The target is a minimum direct gap of 2.632 eV for K3Sb2Cl9 (P321), within 0.005 eV. To find the biaxial strain in the (0001) plane that gives it, runs with optB88-vdW in CP2K 2026.2 were made. Geometries come from an earlier relaxation with r2SCAN. At present, runs can be set up at -3, -1.5, 0, +1.5 and +3 % only.

At 0 %, the first run gives 2.666 eV.

The result exceeds the target. To find which way to move, a second run is made at +3 %, with 2.764 eV.

Drawing a straight line through the last two results puts the target near -1.0 %, so the next run is at -1.5 %. It gives 2.632 eV.

That is close enough to 2.632 eV, so the search stops after three runs.